Aim: find which of 11 crystals that contain oxygen has a mean nearest-neighbour distance of 2.1478 Å, within 0.0200 Å. The mean nearest-neighbour distance is calculated with r2SCAN in GPAW 26.7.0, one candidate at a time.

The candidates, with their known mean atomic mass:

| candidate | mean atomic mass (u) |
|---|---|
| Mg2ZnCdO4 (Pm) | 36 |
| PtO2 (rutile) | 76 |
| TaNbO5 (Pm) | 51 |
| GeO2 (P4_2/mnm) | 35 |
| BaSrScBiO6 (R3) | 57 |
| Ca2ZrTiO6 (P4/mmm) | 32 |
| CuScO2 (P-6m2) | 35 |
| SiO2 (rutile) | 20 |
| Bi2O3 (P-4b2) | 93 |
| ZnIn2SnO6 (P-6m2) | 51 |
| Li2CO3 (C2/m) | 12 |

The choice uses a trend seen before in crystals that contain oxygen. Crystals of this kind with a higher mean atomic mass mostly have a larger mean nearest-neighbour distance. The search starts with TaNbO5. Result: 1.9128 Å. The result is too low. Next is a crystal with a higher mean atomic mass: PtO2, with 76 u. It gives 1.9806 Å. Below the target. Next candidate: Bi2O3, with a higher mean atomic mass of 93 u. Result: 2.1569 Å. The result is within the tolerance. This crystal is the answer. The search took three runs.